Here we search 16 crystals of three elements for one whose longitudinal speed of sound comes to 8.002 km/s within 0.200 km/s. Calculations with PET-OMAD-S in UPET 0.3.1 are run for one candidate at a time. Here are the candidates with their mean atomic mass, which is known in advance.

```json
[
  {"candidate": "ZrTa2B6 (R-3m)", "mean atomic mass (u)": 57.55},
  {"candidate": "Cd5HgTe6 (P31m)", "mean atomic mass (u)": 127.35},
  {"candidate": "LaNbO4 (C2/c)", "mean atomic mass (u)": 49.30},
  {"candidate": "Ti3TaC4 (Pm-3m)", "mean atomic mass (u)": 46.57},
  {"candidate": "Ga3Sb2As (P3m1)", "mean atomic mass (u)": 87.94},
  {"candidate": "TaNbRh6 (P4/mmm)", "mean atomic mass (u)": 111.41},
  {"candidate": "ZrMoN2 (R-3m)", "mean atomic mass (u)": 53.80},
  {"candidate": "TiVB2 (C2/m)", "mean atomic mass (u)": 30.11},
  {"candidate": "ZrHfN2 (I4_1/amd)", "mean atomic mass (u)": 74.43},
  {"candidate": "GaIn2N3 (P-3m1)", "mean atomic mass (u)": 56.90},
  {"candidate": "Na8Se3S (Pm-3m)", "mean atomic mass (u)": 37.74},
  {"candidate": "BeHgS2 (R3m)", "mean atomic mass (u)": 68.43},
  {"candidate": "TiTaMo2 (Pmmm)", "mean atomic mass (u)": 105.18},
  {"candidate": "CaMoO4 (I4_1/a)", "mean atomic mass (u)": 33.34},
  {"candidate": "WSi3C4 (P3m1)", "mean atomic mass (u)": 39.52},
  {"candidate": "LaSc3As4 (Pm-3m)", "mean atomic mass (u)": 71.68}
]
```

Our choice was guided by earlier results for crystals of three elements, which show that those with a higher mean atomic mass mostly have a lower longitudinal speed of sound.

1. The first candidate is Cd5HgTe6, and its longitudinal speed of sound comes out as 3.044 km/s.
2. The result is below the target. Following the rule of thumb, we turn to a lower mean atomic mass and try WSi3C4 (39.52 u), which gives 7.835 km/s.

This crystal fulfils the target of 8.002 km/s. It is the one we were looking for, found after two runs.